Matching a required volume per atom within crystals that contain bismuth

Candidates: 10 crystals that contain bismuth. The volume per atom of each is calculated in turn with PBE in VASP until one reaches 10.81 Å³ within 0.70 Å³.

The table below gives the mean atomic mass of every candidate, which is known beforehand.

| candidate | mean atomic mass (u) |
|---|---|
| Ag2Au7Sn2Bi (P3m1) | 170 |
| AlCoBi2O6 (P4/mmm) | 60 |
| Zn3Bi2 (Pn-3m) | 123 |
| SrSnBi2 (I4/mmm) | 156 |
| In3Ge2BiSe8 (C222) | 95 |
| NaBi (P4/mmm) | 116 |
| Tm5Co2Bi (I4/mcm) | 146 |
| PbBi (WC type) | 208 |
| BiSbTe2Se (Cm) | 133 |
| Zr4BiSb3O14 (R-3m) | 53 |

Among crystals that contain bismuth, mean atomic mass and volume per atom mostly rise together in earlier results: a higher mean atomic mass goes with a larger volume per atom. The search uses this.

Starting with Tm5Co2Bi, the calculated volume per atom is 24.18 Å³. To bring the value down, a crystal with a lower mean atomic mass is taken: AlCoBi2O6, at 60 u. Its result is 10.93 Å³. This crystal is the one sought. The search is complete.